## Strain along [0001] under uniaxial stress required for a given mean nearest-neighbour distance in TaVC2 (P-6m2)

The aim is the strain along [0001] under uniaxial stress giving TaVC2 (P-6m2) a mean nearest-neighbour distance of 2.139 Å, within 0.001 Å, found by PET-OMat-S calculations in UPET. Results are available solely for -1, 0, +1 and +2 %.

Initially, at 0 %, the value is 2.137 Å. The value so far is too low. Since stretching a crystal usually moves its atoms apart, the next run uses +2 %, which gives 2.143 Å. By a straight line through the two latest runs, the target lies at about +0.7 %, so +1 % is next, giving 2.140 Å. This meets the target within the tolerance and concludes the search.

The runs are tabulated below in order of execution.

| strain (%) | mean nearest-neighbour distance (Å) |
|---|---|
| 0 | 2.137 |
| 2 | 2.143 |
| 1 | 2.140 |